To find out at which share of Ba replaced by Sr the band gap of BaTiO3 (R3m) equals 2.321 eV to within 0.030 eV, a series of PBE calculations was run in GPAW. Only the settings 0, 33.3, 66.7 and 100 % were available for the runs.

The search begins at 66.7 %, where the result is 2.251 eV. As the value so far is too low and one run gives no direction, a second calculation at 0 % was carried out, with the result 2.551 eV. Because the target falls between the values at 0 % and 66.7 %, I ran the next calculation at 33.3 %, in between, and obtained 2.401 eV. Neither 33.3 % nor 66.7 % meets the tolerance, although the target of 2.321 eV lies between their results and the two settings are neighbours. The closest result is 2.251 eV, from 66.7 %. Drawing a straight line between both results gives about 51 % for the target.